Share of Zr replaced by V as a control on the density of ZrB2 (P6/mmm)

At which share of Zr replaced by V does the density of ZrB2 (P6/mmm) come to 5.573 g/cm³, within 0.050 g/cm³? We answer this with PBEsol calculations in VASP. Runs are available at 0, 33.3, 66.7 and 100 % and at no other setting.

We start at 100 % and obtain 5.233 g/cm³. The opening run at the edge of the range returns a value below the target. That leaves settings on one side only, and 33.3 % comes next, with a result of 5.874 g/cm³. A straight line through the last two runs reaches the target at about 65 %. The nearest available setting, 66.7 %, gives 5.559 g/cm³. With this the search reaches 5.573 g/cm³ within the tolerance and stops.